# Surface energy of TaNbCN (P3m1) as a function of thickness of a film with (11-20) faces

Using r2SCAN in VASP 6.6.1, runs at several settings of the thickness of a film with (11-20) faces are made until the surface energy of TaNbCN (P3m1) lies within 0.01 J/m² of 2.84 J/m². The available settings are limited to 4.5, 6, 7.4 and 8.9 Å.

At 6 Å, the first run yields 2.89 J/m².

This lies above the target, and the direction is not yet known. The second run, at 7.4 Å, gives 2.88 J/m².

The target is not yet reached in this direction. At 8.9 Å, further on, the value is 2.84 J/m².

This meets the target of 2.84 J/m² within the tolerance, and no further runs are needed.